This search concerns SrIr2 (cubic Laves) and its volume per atom. The target is 19.18 Å³, with a tolerance of 0.01 Å³. The setting to vary is the strain along [111] under uniaxial stress, and the runs use PBE in VASP. Runs can be carried out at -3.6, -2.4, -1.2 and 0 % and at no other settings.

The search starts at 0 %. The result is 19.41 Å³. At this point the value is too high. The relevant fact is that stretching a crystal usually gives it more volume. This points to -2.4 % as the next setting. The run gives 19.25 Å³. A straight line through the two latest runs suggests about -3.5 %. The run is made at -3.6 %, the closest available setting. It gives 19.18 Å³. That meets the target of 19.18 Å³. No further runs are needed.